Searching among crystals that contain silicon for a given minimum direct gap

Task: among 16 crystals that contain silicon, find one with a minimum direct gap of 2.21 eV ± 0.10 eV. Each candidate is calculated separately with r2SCAN in the unnamed code.

The mean atomic mass of each candidate is already known:

| candidate | structure | mean atomic mass (u) |
|---|---|---|
| SiGeSn | Cm | 73 |
| BaNa2SiS4 | I-42m | 42 |
| Si5PbC6 | P3m1 | 35 |
| SiGeSnN4 | Cm | 39 |
| SiGe4 | R-3m | 64 |
| SiGe2 | P3m1 | 58 |
| AlSiP3 | Pnma | 30 |
| ZrSiGe2O8 | Pmmm | 33 |
| ZnCu2SiSeS3 | Cm | 49 |
| ZrSi3O8 | Cmmm | 25 |
| SnSiO4 | I-4 | 35 |
| Na2La2Si3O10 | I4/mmm | 33 |
| Si2GeSnO8 | P1 | 31 |
| Si4GeSn3 | Cm | 68 |
| Hf4SiGeSn2O16 | P-4m2 | 55 |
| CuSiAsS | R3m | 50 |

The mean atomic mass serves as a guide here, since earlier results for crystals that contain silicon show that a higher mean atomic mass mostly comes with a smaller minimum direct gap. The calculation for SnSiO4, the first candidate, yields 4.21 eV. The value exceeds the target, so the next candidate has a higher mean atomic mass. Hf4SiGeSn2O16, at 55 u, gives 4.01 eV. Since that is too high, SiGeSn, with a higher mean atomic mass of 73 u, is next. Result: 0.50 eV. A straight line through the last two results puts the target at a mean atomic mass of about 64 u. Nearest among the rest is SiGe4 (64 u), which gives 0.66 eV. Since that is too low, SiGe2, with a lower mean atomic mass of 58 u, is next. Result: 1.05 eV. After five runs, the search ends without a match. The results so far and the search rule place the wanted mean atomic mass between 55 u and 58 u, but none of the untried candidates falls in that range. The closest result was that of SiGe2, at 1.05 eV.